### How to pick, from crystals of space group Imm2, a crystal with a given mean nearest-neighbour distance

Here we search among 10 crystals of space group Imm2 for a crystal with a mean nearest-neighbour distance of 2.1359 Å, give or take 0.0200 Å. Each candidate is calculated separately with PBEsol in VASP.

The table below gives the mean atomic mass of each candidate, a value we already know before the search begins.

| candidate | mean atomic mass (u) |
|---|---|
| SnPb2C3 | 94.86 |
| BaGe6N8 | 45.68 |
| Cd5TeSeS3 | 86.48 |
| FeCoNiPt | 92.14 |
| HfTiCrN3 | 53.40 |
| Si9Ge5 | 43.99 |
| Ti3Nb2C2N3 | 39.55 |
| Ga2SbP3 | 59.02 |
| Ga3Sb2As | 87.94 |
| ZnFe2Co3O8 | 34.42 |

Earlier results for crystals of space group Imm2 show that those with a higher mean atomic mass mostly have a larger mean nearest-neighbour distance as well, and we can use this to guide our choice. For Cd5TeSeS3, the first candidate, the result is 2.5844 Å. To bring the value down toward the target, we pick a crystal with a lower mean atomic mass, namely Si9Ge5 with 43.99 u. It yields 2.3795 Å. Since the result is too high, the next candidate should have a lower mean atomic mass. ZnFe2Co3O8, at 34.42 u, gives 1.9060 Å. From a linear estimate based on the last two results, the target lies at a mean atomic mass of about 39.07 u. Among those left, Ti3Nb2C2N3 is nearest (39.55 u) and gives 2.1392 Å. This crystal therefore meets the target of 2.1359 Å within the tolerance, and the search stops after four runs.